For TiO2 (I4_1/amd), the goal is a maximum zone-centre phonon frequency without LO shift of 856.56 cm⁻¹, with a tolerance of 2.00 cm⁻¹. The setting to vary is the biaxial strain in the (110) plane, and each run is a Buckingham calculation in LAMMPS 22 Jul 2025. The available runs cover -3, -2, -1 and 0 % and nothing in between.

Starting from 0 %, the calculation gives 825.32 cm⁻¹. The search began at one boundary of the settings, where the value proved too low. Moving to the only side left, it tries -1 % and finds 835.58 cm⁻¹.

Drawing a straight line through the last two points puts the target near -3.0 %. The closest setting we can use is -3 %, and it yields 855.88 cm⁻¹. With the target reached within the tolerance, no further runs are needed. In total the search took three runs.